We have 10 crystals of three elements. We want one with a Debye temperature of 350.06 K, give or take 9.00 K. Each candidate is calculated in turn with PBE in VASP 6.6.1.

Each candidate's mean atomic mass is known in advance, as follows:

```
candidate          mean atomic mass (u)
BiAsO4 (Cmcm)                     57.98
Ru3GaC (Pm-3m)                    76.99
Sc4SeN3 (Pm-3m)                   37.60
Mg3SeO2 (P-3m1)                   30.65
Co3PdSi4 (R3)                     49.44
TiNbRu2 (P4/mmm)                  85.73
Li2TlPb (Heusler)                106.36
Ti3PtS8 (R-3m)                    49.60
Lu2ZnS4 (spinel)                  77.65
Zr3MoN4 (P-6m2)                   53.21
```

Among crystals of three elements, a higher mean atomic mass mostly goes with a lower Debye temperature. Earlier results show this. It guides which candidate to try next.

We calculate Li2TlPb first. Its Debye temperature is 143.13 K. We are below the target. We pick a crystal with a lower mean atomic mass. That is Ru3GaC, with 76.99 u, and it gives 501.56 K. Drawing a straight line through the last two results gives about 89.40 u for the mean atomic mass. Of those left, TiNbRu2 (85.73 u) is nearest: 406.88 K. The search ends here without a match. From the results so far and the rule that guided the search, the wanted crystal should have a mean atomic mass between 85.73 u and 106.36 u. None of the untried candidates has a mean atomic mass in that range. The closest result was that of TiNbRu2, at 406.88 K.